The task is to find the biaxial strain in the (001) plane at which WMo2Si6 (C222) has a band gap of 0.470 eV, to within 0.010 eV. The band gap is calculated with LAK in VASP. The crystal structures were relaxed beforehand with PBE. Calculations can only be carried out at the following settings: -4.5, -3, -1.5 and 0 %.

The first run, at 0 %, gives 0.174 eV. Next comes -3 %, which gives 0.344 eV. It is chosen because the first run, made at the extreme setting, gave a value that was too low, so only settings on the opposite side are left to try. A linear estimate based on the last two runs gives about -5.2 %. Running at the nearest setting, -4.5 %, yields 0.466 eV. That result is close enough to 0.470 eV, and the search stops after three runs.